The question is which biaxial strain in the (0001) plane brings the minimum direct gap of CdCl2 (R-3m) to 3.368 eV, within 0.010 eV. It is answered by rev-vdW-DF2 calculations carried out with VASP 6.6.1. Runs are available at -1.5, -0.75, 0, +0.75 and +1.5 % and at no intermediate or further settings.

Starting at 0 %, the calculated value is 3.450 eV.

Too high a value was obtained. With only one run the direction is unknown, so a second one is done at −0.75 %. It gives 3.517 eV.

The straight line through the two most recent results crosses the target at about +0.92 %. At +0.75 %, the nearest setting available, the result is 3.362 eV.

This is within the tolerance, so the search ends after three runs.